Selecting from crystals of space group Aem2 by volume per atom

We have 9 crystals of space group Aem2 and want one with a volume per atom of 27.388 Å³, give or take 0.200 Å³. The volume per atom is calculated with PBEsol, using VASP 6.6.1, for one crystal at a time.

The mean atomic mass of all candidates is known beforehand and is given in the table.

| candidate | mean atomic mass (u) |
|---|---|
| CdAg2SiSe4 | 84.01 |
| Mo2Si3Ge | 58.13 |
| CdSiAs2 | 72.58 |
| CdSnAs2 | 95.24 |
| ZrZnCu2Se4 | 74.95 |
| MgAg2GeSe4 | 78.57 |
| CuAgHgSnSe4 | 100.83 |
| Zn2AlCuTe4 | 91.46 |
| CaZnSnSe4 | 77.15 |

We can use what is known about crystals of space group Aem2. In earlier results, those with a higher mean atomic mass mostly had a larger volume per atom, and we choose the next candidate accordingly. The first candidate is MgAg2GeSe4, and its volume per atom comes out as 25.499 Å³. We fell short, so next comes CdAg2SiSe4, whose mean atomic mass of 84.01 u is higher. Its result is 25.042 Å³. With CdAg2SiSe4, the result moved away from the target although the mean atomic mass pointed the other way. We take this into account and go on. We fell short, so next comes Zn2AlCuTe4, whose mean atomic mass of 91.46 u is higher. Its result is 27.469 Å³. This result agrees with 27.388 Å³ within the tolerance, and the search ends with this crystal after three runs.